# Screening crystals that contain tin by band gap

The task is to find, among 16 crystals that contain tin, one with a band gap of 1.447 eV ± 0.100 eV. Candidates are calculated one by one with MS2 in GPAW. Before these calculations, all crystal structures had been relaxed with PBEsol. Known beforehand is the mean atomic mass of every candidate:

| candidate | structure | mean atomic mass (u) |
|---|---|---|
| Si2Sn | antifluorite | 58.3 |
| SnO2 | rutile | 50.2 |
| GeSnO4 | I4_1md | 42.6 |
| Ca2TiSnO6 | P4/mmm | 34.3 |
| Cu2SnBi | P-6m2 | 113.7 |
| SnSiO4 | I4_1/amd | 35.1 |
| Ge2SnPb | P-4m2 | 117.8 |
| Si3Ge5SnPb | P1 | 77.3 |
| SnSiO4 | I4_1md | 35.1 |
| Si3SnO8 | C2/m | 27.6 |
| GeSn2Sb | Cm | 108.0 |
| Sr2TiSnO6 | P4/mmm | 43.8 |
| SrSn2O3 | P2_1/m | 62.2 |
| SnSiO4 | I-4 | 35.1 |
| MgSnSe2 | R-3m | 75.2 |
| NiCu2Ag3Sn2 | Pmm2 | 93.4 |

For crystals that contain tin, earlier results link mean atomic mass and band gap. A higher mean atomic mass usually comes with a smaller band gap. The next candidate is chosen on this basis.

The search starts with MgSnSe2, whose band gap is 0.445 eV. The value is too low. So the next pick is SnO2, whose mean atomic mass is lower, at 50.2 u. It gives 1.401 eV. This crystal is the one sought. No further candidates need checking.